Which biaxial strain in the (0001) plane gives Li2NbBiO6 (R3) the required band gap

The task is to find the biaxial strain in the (0001) plane at which the band gap of Li2NbBiO6 (R3) reaches 1.037 eV, within 0.009 eV. optB88-vdW calculations in SIESTA provide the answer. The available runs cover 0, +1.5, +3 and +4.5 % and no settings in between.

At +4.5 %, the first run yields 0.872 eV. The first run takes the outermost setting and undershoots the target. With settings available on one side only, +3 % comes next and produces 0.966 eV. The straight line through the two latest runs hits the target at about +1.9 %. We take +1.5 %, the nearest setting, and obtain 1.032 eV. The result lies within the tolerance, which ends the search after three runs.